For HfSi2N4 (Cc), which pressure gives a density of 6.57 g/cm³? Within 0.01 g/cm³ is close enough. Calculations with SevenNet-0+D3(BJ) in SevenNet 0.13.0 will tell. Bear in mind that the runs are limited to 0, 2, 4 and 6 GPa.

At 2 GPa, the starting point, the value is 6.50 g/cm³.

The result so far is too low. Physics gives a guide here: pressure raises the density. Following it, we choose 4 GPa and obtain 6.56 g/cm³. The target is met, so the search finishes.